**Finding a target electron affinity within films that contain aluminium**

Using PBE0@PBE in GPAW, we calculate the electron affinity of 12 films that contain aluminium one by one until a value of 3.72 eV, within 0.09 eV, is found. The crystal structures had been relaxed with PBEsol before these calculations.

As a starting point, the table below gives the band gap of each candidate, taken from earlier calculations.

```
candidate        crystal structure                    film  band gap (eV)
TaAlO4(010)                   Pbcn                  16.9 Å           5.95
Al2SbAs(110)                     –  8 Å, Sb at the surface           1.67
YAlN2(11-20)                  P3m1                   3.4 Å           3.33
AlN(10-10)                wurtzite                  13.5 Å           4.74
Al2GaIn3N6(010)                 Cm                  10.0 Å           2.48
Al3GaP4(010)                    Cm                   9.6 Å           3.12
LiAlO2(001)               P4_12_12                  14.1 Å           6.36
AlGaIn3As5(010)                 Cm                   4.2 Å           2.89
AlP(11-20)                wurtzite                   7.7 Å           3.26
Al2AsP(11-20)                  R3m                   5.9 Å           1.60
AlTlAsP(11-20)                P3m1                   4.1 Å           3.11
AlIn2Sb3(11-20)               P3m1                   4.5 Å           2.41
```

For films that contain aluminium, earlier results indicate that the electron affinity is mostly smaller when the band gap is larger. The search makes use of this.

A first calculation for LiAlO2(001) yields 1.70 eV. Since the result is too low, the next candidate should have a smaller band gap. We choose AlGaIn3As5(010), with 2.89 eV, and obtain 3.05 eV. With the result below the target, we continue with Al2SbAs(110), whose band gap is smaller at 1.67 eV. It gives 3.75 eV. This crystal is therefore the one that was sought, and the search ends after three runs.